Which of the 15 crystals that contain thallium has a maximum zone-centre phonon frequency without LO shift of 126 cm⁻¹, within 20 cm⁻¹? To answer this, candidates were calculated one after another with PET-OMat-S in UPET 0.3.1.

Values of volume per atom for each candidate, taken from earlier calculations, are listed below.

```
candidate         structure  volume per atom (Å³)
MgZrTlAg              F-43m                 21.18
TlMo3N                Pm-3m                 14.76
LaTlO3     cubic perovskite                 15.93
Cr4GaTlC2             P-6m2                 12.30
LuTlTe2                R-3m                 34.26
Hf4Tl3               P6/mmm                 22.79
Tl2GeTe               I-42d                 36.93
Tl2MoO6               P-31m                 13.25
ScTlAg2S4               I-4                 25.41
TlIr2Pb2              P-3m1                 22.60
Cr2TlBiO6              Pmm2                 13.59
TlCo3N                Pm-3m                 11.77
AlTlAsP              Pmn2_1                 25.60
MnTlNi2             Heusler                 14.32
Ga2TlAs3              I-4m2                 26.38
```

Earlier data for crystals that contain thallium suggest that the volume per atom and the maximum zone-centre phonon frequency without LO shift vary in opposite directions: where the volume per atom is larger, the maximum zone-centre phonon frequency without LO shift is mostly lower. The choice of candidates followed this pattern.

The first candidate, Tl2MoO6, gave a maximum zone-centre phonon frequency without LO shift of 710 cm⁻¹. To lower the value, a candidate with a larger volume per atom was selected. LuTlTe2, with 34.26 Å³, gave 131 cm⁻¹. As the value lies within the tolerance, this is the crystal sought, found after two runs.